This section finds the pressure that gives SiC (P3m1) a density of 3.261 g/cm³. The tolerance is 0.005 g/cm³. Vashishta calculations in LAMMPS are used. The available settings are 0, 2.5, 5 and 7.5 GPa. No other settings can be run.

We start at 0 GPa. The result is 3.227 g/cm³. The last result is too low, and pressure raises the density. The next setting is 5 GPa. It yields 3.296 g/cm³.

From a straight line through the last two points, the target lies at about 2.5 GPa. The run at 2.5 GPa gives 3.262 g/cm³. The target is met within the tolerance, and the search is complete.